Selecting from crystals of space group Cm by shear modulus

With MACE-MPA-0 in MACE, the shear modulus of 10 crystals of space group Cm is calculated in turn to find one within 2 GPa of 35 GPa. Earlier calculations give the mean nearest-neighbour distance of each candidate:

<table>
<tr><th>candidate</th><th>mean nearest-neighbour distance (Å)</th></tr>
<tr><td>Zn3CdHg2S6</td><td>2.4132</td></tr>
<tr><td>AlIn4SbP4</td><td>2.5340</td></tr>
<tr><td>MgTi2ZnO6</td><td>1.8716</td></tr>
<tr><td>Hg3SeS2</td><td>2.6187</td></tr>
<tr><td>ZnCdHgTe3</td><td>2.7529</td></tr>
<tr><td>HfTi2Nb3C5N</td><td>2.1889</td></tr>
<tr><td>Na4Mg4Sb3P</td><td>2.7983</td></tr>
<tr><td>NbSiC2</td><td>1.9338</td></tr>
<tr><td>Ge2Sn2Te3Se</td><td>2.8843</td></tr>
<tr><td>Si5GeSnC3</td><td>2.0221</td></tr>
</table>

For crystals of space group Cm, earlier results link a larger mean nearest-neighbour distance to lower values of shear modulus in most cases, which guides the choice of candidate. The search starts with Na4Mg4Sb3P: 12 GPa. The value is too low, so Hg3SeS2 is tried next for its smaller mean nearest-neighbour distance of 2.6187 Å. It gives 13 GPa. Too low. Moving to a smaller mean nearest-neighbour distance, the next candidate is Zn3CdHg2S6 (2.4132 Å), which yields 22 GPa. By a straight line through the last two points, the target lies at a mean nearest-neighbour distance near 2.1164 Å. The closest candidate left, HfTi2Nb3C5N at 2.1889 Å, yields 177 GPa. No untried candidate has a mean nearest-neighbour distance between 2.1889 Å and 2.4132 Å, the range indicated by the results and the search rule. The search therefore ends without a hit. Of the crystals tried, Zn3CdHg2S6 came closest, at 22 GPa.